Using r2SCAN+rVV10 in VASP, the in-plane stress of ScGe2SbTe5 (P3m1) is calculated at several values of the biaxial strain in the (0001) plane until it comes to 1.583 GPa, within 0.200 GPa. Possible runs are restricted to the settings -2, -1, +1 and +2 %.

At -1 % the result is -0.940 GPa. So far the result is too low. From physics we know that more stretching needs more tensile stress. Following that, the next run is at +1 %, which gives 0.886 GPa. From the last two results, a straight line meets the target at roughly +1.8 %. The run at +2 %, the closest available, gives 1.705 GPa. The result falls within the tolerance. No further runs are needed.